We look for the biaxial strain in the (11-20) plane that gives MgAlGaO4 (R3m) a minimum direct gap of 3.43 eV, within 0.01 eV, using r2SCAN+D3(BJ) calculations in VASP. All geometries had first been relaxed with PBEsol, a different method from the one used here. The available runs cover -1.2, 0, +1.2 and +2.4 % and nothing in between.

The first run, at 0 %, gives 3.65 eV.

To see which way the value moves after a first result that is too high, we add a run at +2.4 % and obtain 3.43 eV.

This result falls inside the tolerance, and the search stops here.